### Screening crystals of space group R-3 by their band gap

The task is to find, among 15 crystals of space group R-3, a crystal whose band gap is 2.79 eV, allowing a deviation of 0.20 eV. We calculate the candidates one after another with vdW-DF-cx in SIESTA. The crystal structures used here had previously been relaxed with PBEsol. The table below gives the mean atomic mass of each candidate, which is known in advance.

| candidate | mean atomic mass (u) |
|---|---|
| CaLa2MnO6 | 46.9 |
| Ba2Zr2Ge3O12 | 45.6 |
| LiNbO3 | 29.6 |
| CdSnO3 | 55.8 |
| La2MgMnO6 | 45.3 |
| NaSbO3 | 38.5 |
| Al3GaSe6 | 62.4 |
| La2MnCdO6 | 54.1 |
| YAlO3 | 32.8 |
| NaMo6Se8 | 82.0 |
| Li2NbBiO6 | 41.2 |
| NaLa2FeO6 | 45.3 |
| Ge | 72.6 |
| Ba2Zr2Ti3O12 | 41.7 |
| Al3GaS6 | 34.3 |

Among crystals of space group R-3, a higher mean atomic mass has mostly gone together with a smaller band gap in earlier results. This helps us decide which candidate to try next. Our starting candidate is NaMo6Se8, whose band gap is found to be 0.00 eV. The result lies below the target. We therefore turn to La2MnCdO6, which has a lower mean atomic mass of 54.1 u, and obtain 1.82 eV. A linear estimate from the last two results suggests a mean atomic mass of roughly 39.2 u. Among those left, NaSbO3 is the nearest, at 38.5 u. Its result is 2.80 eV. Its value matches the target of 2.79 eV within the tolerance, so this crystal is the one we sought.